Here we search 9 crystals of three elements for one with an effective electron mass of 0.116 mₑ, accepting a deviation of 0.020 mₑ. The calculations, made one candidate at a time, use PBE+D3(BJ) in Quantum ESPRESSO 7.5.

The following table gives the band gap for every candidate. These values were obtained in earlier calculations.

| candidate | band gap (eV) |
|---|---|
| Al2PBr (R3m) | 0.7 |
| Cd2I3Cl (R-3m) | 1.9 |
| Sn3Se4S2 (R3) | 0.5 |
| ZnCdCl4 (P2/m) | 3.7 |
| ZnSnBr6 (R3) | 1.8 |
| SnPbCl6 (R3) | 2.5 |
| Cs2HgSe (Heusler) | 1.7 |
| GaInSe2 (P-3m1) | 0.4 |
| ZnSn3O4 (P4mm) | 1.0 |

Among crystals of three elements, a larger band gap has mostly gone together with a larger effective electron mass in earlier results. This helps us decide which candidate to try next.

Our starting candidate is ZnSn3O4, whose effective electron mass is found to be 0.482 mₑ.

Because this is too high, the next run is for GaInSe2, a crystal with a smaller band gap (0.4 eV). It yields 0.080 mₑ.

If we draw a straight line through the last two results, we expect the target near a band gap of 0.5 eV. The closest remaining crystal is Sn3Se4S2 (0.5 eV), which yields 0.287 mₑ.

After three runs, the search can be brought to a close. The results so far, read together with the guiding rule, place the band gap of the wanted crystal between 0.4 eV and 0.5 eV. None of the candidates not yet tried lies in this interval. The nearest value obtained was that of GaInSe2, at 0.080 mₑ.